Search for a target ionisation energy in a set of films that contain aluminium

The aim is to find, among 12 films that contain aluminium, a crystal whose ionisation energy is 4.576 eV to within 0.100 eV. Candidates are calculated one after another using PBE in VASP. Prior to these calculations, all structures were relaxed using LDA. The band gap of each candidate is known from earlier calculations and is listed below.

| candidate | crystal structure | film | band gap (eV) |
|---|---|---|---|
| YSc2AlN4(11-20) | R3m | 7.9 Å | 0.63 |
| AlGaSbAs(11-20) | P3m1 | 4.1 Å | 1.60 |
| AlGaO3(100) | C2/m | 11.5 Å | 3.34 |
| Sc2AlN3(001) | Cmcm | 8.7 Å | 0.64 |
| GaAlAs2(010) | Cm | 9.9 Å | 1.38 |
| AlN(110) | zinc blende | 18.5 Å | 2.87 |
| AlIn2Sb3(11-20) | P3m1 | 9.0 Å | 0.73 |
| Al2CO(11-20) | P-6m2 | 6.9 Å | 2.38 |
| AlBAs2(11-20) | R3m | 9.1 Å | 0.38 |
| NaAlSeS(11-20) | R3m | 9.0 Å | 1.95 |
| Al2InSb3(11-20) | P3m1 | 8.8 Å | 0.72 |
| YScAlN3(11-20) | P3m1 | 7.9 Å | 0.71 |

For films that contain aluminium, previous results indicate that the ionisation energy is mostly higher where the band gap is larger. The choice of candidates is guided accordingly.

The search starts with AlGaSbAs(11-20), and the result is 5.330 eV. The result is too high, so a crystal with a smaller band gap is taken next: AlIn2Sb3(11-20), with a band gap of 0.73 eV. It gives 4.634 eV. After two runs, AlIn2Sb3(11-20) is found to meet the target of 4.576 eV, with 4.634 eV.